### Biaxial strain in the (001) plane as a control on the mean nearest-neighbour distance of ZnO (rock salt)

This section traces a search for the biaxial strain in the (001) plane at which the mean nearest-neighbour distance of ZnO (rock salt) equals 2.1104 Å, within 0.0050 Å, based on PBE+D3(BJ) calculations performed in GPAW 26.7.0. It should be kept in mind that the calculations were restricted to 0, +1.5, +3 and +4.5 %.

A first calculation at 0 % gives a value of 2.1456 Å. A value that is too high at the very end of the range leaves only one direction open. The search accordingly moves to +3 %, where the result is 2.0793 Å.

From a linear estimate based on the last two runs, the target should lie near +1.6 %. A run at the nearest available setting, +1.5 %, gives 2.1108 Å. That result is close enough to the target, so no further runs are needed. In total the search took three runs.